Which of 11 crystals of two elements has a shear modulus of 30.4 GPa, within 4.0 GPa? I calculated the shear modulus with PBEsol in CP2K, one candidate at a time. I start from the volumes per atom obtained in earlier calculations, which the table below gives for each candidate.

| candidate | volume per atom (Å³) |
|---|---|
| InN (rock salt) | 12.8 |
| SiGe3 (P-4m2) | 22.8 |
| KN3 (R-3m) | 20.2 |
| LaSb (rock salt) | 34.2 |
| WO3 (ReO3 type) | 13.6 |
| ZrAl2 (cubic Laves) | 17.4 |
| ScN (zinc blende) | 14.2 |
| CdSe (rock salt) | 22.6 |
| NbCd3 (Cu3Au type) | 19.3 |
| AlCo (CsCl type) | 11.2 |
| BaF2 (fluorite) | 19.6 |

For crystals of two elements, earlier results indicate that a larger volume per atom mostly goes with a smaller value of shear modulus, and I chose the candidates with this in mind.

1. For the first candidate, WO3, the shear modulus is 135.2 GPa.
2. Too high, so I looked for a larger volume per atom and took SiGe3 (22.8 Å³). The result is 50.5 GPa.
3. That is too high, so I turned next to a crystal with a larger volume per atom: LaSb, whose volume per atom is 34.2 Å³. It gives 31.1 GPa.

This crystal is the one I was looking for.